### Finding the pressure that gives V2Ni (antifluorite) a chosen density

At which pressure does the density of V2Ni (antifluorite) reach 6.12 g/cm³, within 0.02 g/cm³? Calculations with PBE in VASP answer this. Only a discrete set of settings can be examined here, namely 0, 3, 6 and 12 GPa.

The search starts at 12 GPa, where the calculation gives 6.54 g/cm³.

The value so far is too high. Since pressure raises the density, the next setting lies on the side that corrects this, and it is 3 GPa. It gives 6.23 g/cm³.

A straight line through the last two runs reaches the target at about -0.2 GPa. The nearest setting available is 0 GPa, which gives 6.12 g/cm³.

The result meets the target of 6.12 g/cm³ within the tolerance, which ends the search after three runs.